Among 9 crystals that contain aluminium, which one reaches a Fermi velocity of 4.393 ×10⁵ m/s, to within 0.080 ×10⁵ m/s? Candidates are calculated one by one with BLYP in VASP 6.6.1. The structures used here come from earlier relaxations with PBEsol. The mean atomic mass of each candidate is already known and is listed below.

```
candidate	structure	mean atomic mass (u)
Ti2AlRu	P4/mmm	55.9
Al2RhRu	P4/mmm	64.5
Ti2AlCo	P4/mmm	45.4
AlW3	R-3m	144.6
AlRe3	R-3m	146.4
Ta3Al	R-3m	142.5
Ti2AlCu	P4/mmm	46.6
AlAuTe2	P3m1	119.8
Nb3Al	R-3m	76.4
```

For crystals that contain aluminium, earlier results suggest that a higher mean atomic mass mostly goes with a higher Fermi velocity, and the choice of candidates follows this. I start with Ti2AlRu, which gives 2.640 ×10⁵ m/s. Since the value is too low, a higher mean atomic mass is needed. AlAuTe2 has 119.8 u and gives 3.008 ×10⁵ m/s. Too low, so I pick AlRe3, whose mean atomic mass is higher at 146.4 u. Its result is 4.649 ×10⁵ m/s. A linear estimate from the last two results gives a mean atomic mass of about 142.3 u. The closest remaining candidate is Ta3Al (142.5 u). Its result is 4.496 ×10⁵ m/s. Summary after four runs: the search found no crystal. With 4.393 ×10⁵ m/s as the target, the search rule and the results in hand place the wanted mean atomic mass between 119.8 u and 142.5 u, and no remaining candidate has a value there. The closest result was 4.496 ×10⁵ m/s, for Ta3Al.